For WSe2 (R3m), we look for the number of layers that gives a minimum direct gap of 1.50 eV within 0.01 eV. The minimum direct gap is calculated with rev-vdW-DF2, using VASP. Runs can be done at 1, 2, 3 and 4 layers, and at no other setting.

At 2 layers, the first run gives 1.56 eV. This is too high. One run does not show which direction to go, so a second run is made at 4 layers. It gives 1.46 eV. The target is between what 2 layers and 4 layers give. The next setting, 3 layers, lies between them and gives 1.50 eV. The value is close enough to the target of 1.50 eV, so no further run is needed.